Which of these 12 crystals that contain lutetium reaches a formation energy of −1.92 eV/atom, to within 0.10 eV/atom? To find out, we run PBE calculations in VASP, one crystal after another. Each candidate's mean nearest-neighbour distance is known from previous calculations and is listed below.

| candidate | structure | mean nearest-neighbour distance (Å) |
|---|---|---|
| LuAl6Cu6 | Immm | 2.593 |
| LaLuO3 | P-3m1 | 2.325 |
| LuScTi2O6 | P-3m1 | 2.034 |
| LuScO3 | R-3c | 2.024 |
| LuGaO3 | I4/mcm | 2.014 |
| Lu2In3N5 | Immm | 2.350 |
| La2LuScO6 | P3m1 | 2.247 |
| LuPtSn | P-62m | 2.863 |
| K2LuAgCl6 | Fm-3m | 2.820 |
| LuScN2 | P4/mmm | 2.319 |
| Sr2LuVO6 | P4/mmm | 2.138 |
| LuGaAg2O4 | P1 | 2.074 |

For crystals that contain lutetium, earlier calculations suggest that mean nearest-neighbour distance and formation energy tend to rise together. The choice of the next candidate follows this trend. For LuAl6Cu6, the first candidate, we get −0.34 eV/atom. That is too high, so we move to a crystal with a smaller mean nearest-neighbour distance: Sr2LuVO6, at 2.138 Å. It gives −2.83 eV/atom. A straight line through the last two results puts the target at a mean nearest-neighbour distance of about 2.304 Å. Of the candidates left, LuScN2 comes nearest with 2.319 Å, and it gives −1.87 eV/atom. That matches −1.92 eV/atom within the tolerance, so this crystal is the one, found after three runs.